The question is at which pressure the volume per atom of YSc2N3 (P-3m1) reaches 11.51 Å³, within 0.03 Å³. Calculations with PET-OMAD-S in UPET answer it. The permitted settings are 0, 3, 6 and 12 GPa. Runs at other settings are not possible.

A first calculation at 0 GPa yields 12.17 Å³.
It is known that pressure lowers the volume per atom. The value reached so far is too high. The next run therefore uses 3 GPa. Its result is 11.98 Å³.
A straight line through the last two runs reaches the target at about 10.4 GPa. The nearest available setting is 12 GPa. It gives 11.49 Å³.
The tolerance is met. The search is complete after three runs.